Goal: a Debye temperature of 237.1 K, to within 5.0 K. The candidates are 10 crystals of space group Cm that contain sulfur. SevenNet-l3i5 calculations in SevenNet are run for one at a time.

From earlier calculations, we already have the volume per atom for each candidate:

| candidate | volume per atom (Å³) |
|---|---|
| AlGaIn2S5O | 19.98 |
| Cd6Te3Se2S | 32.36 |
| Hf2Sn2SeS7 | 24.45 |
| Cd3HgTeS3 | 28.73 |
| Zn4TeSeS2 | 23.41 |
| Hf5SN5O | 13.15 |
| Hg4TeSeS2 | 30.28 |
| Cd4TeSeS2 | 29.47 |
| Ge5Te3SeS | 26.15 |
| Mg3Pb3Se2S4 | 23.67 |

Earlier results for crystals of space group Cm that contain sulfur show a trend. Those with a larger volume per atom mostly have a lower Debye temperature. This guides the choice.

Candidate one is Ge5Te3SeS. Its calculated Debye temperature is 169.3 K. That is too low. So a crystal with a smaller volume per atom comes next: AlGaIn2S5O, whose volume per atom is 19.98 Å³. It gives 276.8 K. Linear estimate: volume per atom near 22.26 Å³. Of the remaining crystals, Zn4TeSeS2 is closest (23.41 Å³). The calculation gives 243.0 K. By a straight line through the last two points, the target needs a volume per atom near 24.01 Å³. Mg3Pb3Se2S4 is closest, at 23.67 Å³, and gives 238.0 K. This is close enough to 237.1 K. The answer is Mg3Pb3Se2S4, with 238.0 K, after four runs.